A search among crystals of space group P3m1 for a prescribed effective electron mass

Sequential PBE+D3(BJ) calculations in Quantum ESPRESSO are used to identify, among 9 crystals of space group P3m1, a crystal with an effective electron mass of 0.348 mₑ within 0.009 mₑ. Structural relaxation was performed with PBEsol before the property calculations.

From earlier calculations, the candidates have the following minimum direct gaps:

<table>
<tr><th>candidate</th><th>minimum direct gap (eV)</th></tr>
<tr><td>ZnCdTe2</td><td>0.9</td></tr>
<tr><td>Al2GaP3</td><td>2.1</td></tr>
<tr><td>Zn8Se3S5</td><td>1.6</td></tr>
<tr><td>Zn3CdSeS3</td><td>1.4</td></tr>
<tr><td>MgZnCdO3</td><td>1.1</td></tr>
<tr><td>Al2InP3</td><td>1.9</td></tr>
<tr><td>Al3As2P</td><td>2.1</td></tr>
<tr><td>MgCd3Se2S2</td><td>0.9</td></tr>
<tr><td>SiC5</td><td>3.2</td></tr>
</table>

Previous results for crystals of space group P3m1 establish a tendency for the effective electron mass to be larger where the minimum direct gap is larger. The search makes use of this. The search starts with ZnCdTe2: 0.079 mₑ. The last value lies below the target. Moving to a larger minimum direct gap, Al2GaP3 (2.1 eV) is calculated, and 0.345 mₑ is obtained. This is the crystal that was sought, and the search ends.